For Sc4InN5 (C2/m), the strain along [100] under uniaxial stress is sought at which the transverse strain comes to 0.43 %, with a tolerance of 0.04 %. The runs are PBEsol calculations performed in Quantum ESPRESSO 7.5. Runs can be performed at -2, -1, +1 and +2 % and at no other settings.

At −1 %, the first calculation yields 0.21 %. The current value is too low. It is known that a crystal that is stretched in one direction usually shrinks across it. The search therefore moves to −2 %, which yields 0.42 %. With this result inside the tolerance, the search ends.